The task is to find, among 14 crystals that contain germanium, a crystal whose band gap is 1.560 eV, allowing a deviation of 0.200 eV. We calculate the candidates one after another with PBE in Quantum ESPRESSO. The geometry of each crystal was fixed in advance by a relaxation with LDA.

The table below gives the mean atomic mass of each candidate, which is known in advance.

| candidate | mean atomic mass (u) |
|---|---|
| GeO2 (P3_221) | 34.9 |
| In2CuGeO6 (P-6m2) | 46.2 |
| LaNbSiGeO8 (I-4m2) | 38.4 |
| Ge2Pb5C3 (R3m) | 121.7 |
| Si2Ge3Sn (P3m1) | 65.5 |
| In2CdGeO6 (P-6m2) | 51.1 |
| Si5GeN8 (Pm) | 23.2 |
| Si3GeO8 (P3m1) | 23.7 |
| Cs2Ge2Br3Cl3 (Cm) | 75.7 |
| Sc2GeTe2Se2 (Imm2) | 82.2 |
| Ge5SnN8 (R-3m) | 42.4 |
| HfSi4GeN8 (R3m) | 34.0 |
| GeBiSbTe4 (I-4m2) | 130.5 |
| Zn4Si3GeSb8 (P-4) | 87.0 |

Within crystals that contain germanium, earlier results show that the band gap is mostly smaller when the mean atomic mass is higher. This observation guides the choice that follows.

1. To begin with, we calculate In2CdGeO6 and find a band gap of 0.000 eV.
2. The result lies below the target. We therefore turn to Si3GeO8, which has a lower mean atomic mass of 23.7 u, and obtain 4.889 eV.
3. Assuming a straight line through the two most recent points, the target should correspond to a mean atomic mass of about 42.4 u. We therefore calculate Ge5SnN8, whose mean atomic mass of 42.4 u is closest, and obtain 1.579 eV.

This crystal therefore meets the target of 1.560 eV, and the search is complete. It took three runs.